We searched among 8 crystals with the cubic perovskite structure for one with a refractive index of 3.11, within 0.02, calculating the refractive index with LDA in VASP 6.6.1 for one candidate at a time. The following table gives, for each candidate, the minimum direct gap known from earlier calculations.

```json
[
  {"candidate": "BaLiH3", "minimum direct gap (eV)": 2.41},
  {"candidate": "SiPbO3", "minimum direct gap (eV)": 3.05},
  {"candidate": "CsCaH3", "minimum direct gap (eV)": 2.65},
  {"candidate": "SrZrO3", "minimum direct gap (eV)": 3.52},
  {"candidate": "BaZrO3", "minimum direct gap (eV)": 3.30},
  {"candidate": "SrTiO3", "minimum direct gap (eV)": 2.14},
  {"candidate": "CsCdF3", "minimum direct gap (eV)": 4.56},
  {"candidate": "TiGeO3", "minimum direct gap (eV)": 2.10}
]
```

Among crystals with the cubic perovskite structure, earlier results indicate that a larger minimum direct gap is mostly accompanied by a lower refractive index. This relation was used to select the next candidate.

The search started with CsCdF3, whose refractive index comes out as 1.66. This is below the target, so we turned to a crystal with a smaller minimum direct gap, namely TiGeO3 (2.10 eV), which gives 3.11. This crystal is therefore the one sought, and the search ended after two runs.